At which biaxial strain in the (0001) plane does the in-plane stress of Zn2HgS3 (P3m1) reach 0.6 GPa, within 0.1 GPa? We answer this with a series of PET-MAD-S 1.6 calculations in UPET. Only the settings -1, -0.5, +0.5 and +1 % were available for the calculations, and any answer must be drawn from them.

At -1 %, the initial run gives -1.2 GPa.

The value so far was too low. Because more stretching needs more tensile stress, the next run used -0.5 %, which gave -0.6 GPa.

A linear estimate from the last two runs points to about +0.50 %, so we run at +0.5 %, the closest available setting, and obtain 0.6 GPa.

That is close enough to the target of 0.6 GPa, and the search is complete after three runs.